The volume per atom of HfSi2GeO8 (I-4m2) as a function of biaxial strain in the (110) plane

The study seeks the biaxial strain in the (110) plane at which HfSi2GeO8 (I-4m2) has a volume per atom of 10.19 Å³, within 0.01 Å³. We run PBEsol in VASP to find it. Runs are available at -1, 0, +1 and +2 % and at no other setting.

The search begins at 0 %, which gives 10.10 Å³. It is known that stretching a crystal usually gives it more volume. As the present result is too low, the search continues with +2 % and finds 10.27 Å³. The last two runs define a straight line that hits the target at about +1.1 %. We calculate at the nearest available setting, +1 %, which gives 10.19 Å³. This falls inside the tolerance, and no further run is needed.